The biaxial strain in the (001) plane at which the mean nearest-neighbour distance of CdSe (zinc blende) reaches 2.6372 Å, within 0.0005 Å, is determined from PBEsol calculations performed with Quantum ESPRESSO. Runs could be performed at -1, -0.5, 0, +0.5 and +1 % only.

An initial run at 0 % yields 2.6336 Å. The value obtained so far was too low. Since stretching a crystal usually moves its atoms apart, the search was moved to +0.5 %, where 2.6360 Å was obtained. Since the target has not yet been reached, the setting is moved further in the same direction to +1 %, where 2.6387 Å is obtained. No setting meets the tolerance. The neighbouring settings +0.5 % and +1 % give results either side of the target of 2.6372 Å, but neither lies close enough. The nearer is +0.5 %, with 2.6360 Å, and a straight line between the two results reaches 2.6372 Å at about +0.72 %.